**Determination of the pressure at which NbWO4 (Cmmm) attains a target mean nearest-neighbour distance**

The aim was to find the pressure for which the mean nearest-neighbour distance of NbWO4 (Cmmm) equals 2.000 Å to within 0.001 Å. To this end, PBE calculations were run with GPAW 26.7.0. Calculations can be performed only at the following settings: 0, 2, 4 and 6 GPa.

The first run, at 0 GPa, gave 2.006 Å. So far the result is too high. It is known that pressure usually brings the atoms closer together. Accordingly, 4 GPa is chosen as the next setting, and 1.994 Å is obtained. A straight line through the last two runs reaches the target at about 2.0 GPa. The nearest available setting, 2 GPa, was used next and gave 2.000 Å. This lies within the tolerance, and the search is ended.